Screening crystals of two elements for a target maximum atomic spin moment

Among 13 crystals of two elements, one with a maximum atomic spin moment of 2.157 μB within 0.090 μB is sought. PBE calculations in VASP 6.6.1, one candidate at a time. Structures were relaxed beforehand with PBEsol.

Each candidate's density of states near the Fermi level is already known from earlier calculations:

```
candidate         DOS within 0.2 eV of the Fermi level (states/eV per atom)
Fe2N3 (P-3m1)                                                          0.41
Ni2Cu (I4/mmm)                                                         1.37
NiAg (I4_1/amd)                                                        1.18
Co2Ag (I4/mcm)                                                         0.91
LaNi5 (P6/mmm)                                                         0.96
MnGa (P4/mmm)                                                          0.46
Li7Mo (Fm-3m)                                                          0.47
CuRh2 (I4/mcm)                                                         1.39
NiPt3 (C2/c)                                                           1.57
MnCo7 (P4/mmm)                                                         1.41
FeAs (NiAs type)                                                       0.85
VO2 (rutile)                                                           0.48
Fe7Ni (Cmmm)                                                           1.10
```

Previous results for crystals of two elements mostly pair a higher density of states near the Fermi level with a smaller maximum atomic spin moment, and candidates are chosen accordingly.

Starting with FeAs: maximum atomic spin moment 0.947 μB. Since the result falls short, the next pick has a lower density of states near the Fermi level: Fe2N3 at 0.41 states/eV per atom, yielding 2.138 μB. This crystal is the one looked for, and the search ends here.